The task is to find the biaxial strain in its plane at which Hf2GeSnO6 (single layer) has a film height of 4.170 Å, to within 0.006 Å. Calculations with PBEsol, run in VASP 6.6.1, are used for this. For this question, the available settings are 0, +0.5, +1 and +1.5 % only.

At 0 %, the starting point, the result is 4.216 Å.

An extreme setting was used first, and the value it produced is above the target. Because no setting lies further out, the search proceeds inward to +1 %, which gives 4.153 Å.

A linear estimate gives about +0.73 %. The next run uses the nearest available setting, +0.5 %, and yields 4.184 Å.

Neither +0.5 % nor +1 % gives a result within the tolerance, although these neighbouring settings bracket the target of 4.170 Å. Of the two, +0.5 % is closer, with 4.184 Å. Interpolating linearly between them gives about +0.73 % for the target.